## Se (P3_121): matching a target transverse strain by adjusting the strain along [11-20] under uniaxial stress

The question here is at which strain along [11-20] under uniaxial stress the transverse strain of Se (P3_121) reaches -0.510 %, within 0.050 %. We answer it with LDA calculations in CP2K 2026.2. Runs can be done at -2, -1, +1 and +2 %, but not at any setting in between or beyond.

We start at +1 % and get -0.257 %. So far the value is too high. Since a crystal that is stretched in one direction usually shrinks across it, the next setting to try is +2 %, which gives -0.500 %. That meets the target of -0.510 %. The search is complete after two runs.